Among 13 crystals of space group Pm that contain tin, the workflow searches for one with a longitudinal speed of sound of 3.64 km/s within 0.20 km/s. The longitudinal speed of sound is obtained from PET-OMat-S calculations in UPET 0.3.1, one candidate at a time.

Before the search begins, the volume per atom of each candidate is taken from earlier calculations and listed in the table that follows.

| candidate | volume per atom (Å³) |
|---|---|
| Ge5SnN8 | 13.401 |
| Si3Ge2SnN8 | 12.162 |
| NiCu5Sn2 | 14.111 |
| SiGe3Sn2N8 | 13.606 |
| CuAg5Sn2 | 18.689 |
| Ni2CuAg3Sn2 | 16.175 |
| Nb3Ru3Si2GeSn | 17.389 |
| ZnAl2SnN4 | 12.232 |
| HfSn2N4 | 16.627 |
| Ge2SnN4 | 14.030 |
| SiGe3Sn6 | 30.921 |
| WSnO5 | 14.219 |
| Ge12SnPb3 | 28.088 |

Previous results for crystals of space group Pm that contain tin point to a common trend, in which candidates with a larger volume per atom mostly have a lower longitudinal speed of sound. This trend is used to pick the next candidate.

1. The first calculation is for Nb3Ru3Si2GeSn. Its longitudinal speed of sound comes out as 5.39 km/s.
2. The last result exceeds the target, so Ge12SnPb3 is calculated next, with a larger volume per atom of 28.088 Å³. It gives 3.73 km/s.

The search is complete after two runs, because this crystal matches the target within the tolerance.